Screen of crystals of space group R-3m that contain nitrogen by mean nearest-neighbour distance

Using SevenNet-0 in SevenNet, the mean nearest-neighbour distance is calculated candidate by candidate until one of the 9 crystals of space group R-3m that contain nitrogen comes within 0.009 Å of 2.472 Å. Already available for all candidates is the mean atomic mass, given in this table.

```
candidate  mean atomic mass (u)
ScAlN2                     25.0
MgGeN2                     31.2
YGaN2                      46.7
Y3AlN4                     43.7
ScGaN2                     35.7
LaY4N5                     56.5
ScInN2                     46.9
ScBN2                      20.9
Hf4CN3                     96.0
```

For crystals of space group R-3m that contain nitrogen, earlier results suggest that the mean nearest-neighbour distance is mostly larger where the mean atomic mass is higher. Candidates are chosen with this in mind. The first candidate is MgGeN2, and its mean nearest-neighbour distance comes out as 2.111 Å. With the result too low, LaY4N5 follows, having a higher mean atomic mass of 56.5 u. It gives 2.476 Å. Here the search is complete. This is the crystal that matches 2.472 Å.